Among 9 crystals that contain nitrogen, one with a Debye temperature of 587.31 K, within 8.00 K, is sought. Each candidate gets its own PET-MAD-S 1.6 calculation in UPET. The table gives the mean atomic mass of each candidate, known in advance.

```
candidate          mean atomic mass (u)
Ta5NbN6 (Cm)                         90
Y6ScInN8 (C2/m)                      50
HfNb2V2N5 (R3m)                      54
Zr2TaC2N (I4/mmm)                    67
YSc4N5 (Immm)                        34
GaBiN2 (R-3m)                        77
Ta5NbN3 (Cm)                        116
Ta3Nb3C2N (P3)                       96
ZrBN2Cl (I-4m2)                      33
```

Among crystals that contain nitrogen, a higher mean atomic mass has mostly gone with a lower Debye temperature in earlier results, so that guides which candidate to try.

Starting with Ta3Nb3C2N: 408.75 K. To raise the result, the next crystal has a lower mean atomic mass: Zr2TaC2N, at 67 u. Its calculation gives 580.72 K. The search ends here, with this crystal as the answer.